Which share of In replaced by Al gives In5Sb2P3 (Cm) the volume per atom we want?

I want the volume per atom of In5Sb2P3 (Cm) to come to 26.784 Å³, within 0.300 Å³, and I search for the share of In replaced by Al that achieves this with PBEsol calculations in VASP. Runs are available at 0, 40, 60, 80 and 100 % and at no other setting.

My first run, at 100 %, gives 23.619 Å³.

Too low on the first run, at a setting that cannot be pushed further: so the remaining candidates all lie on one side. The next run uses 80 % and gives 24.671 Å³.

Drawing a straight line through the last two results, I expect the target near 40 %. I run the closest available setting, 40 %, and get 26.583 Å³.

Close enough: the search finishes here, after three runs in total.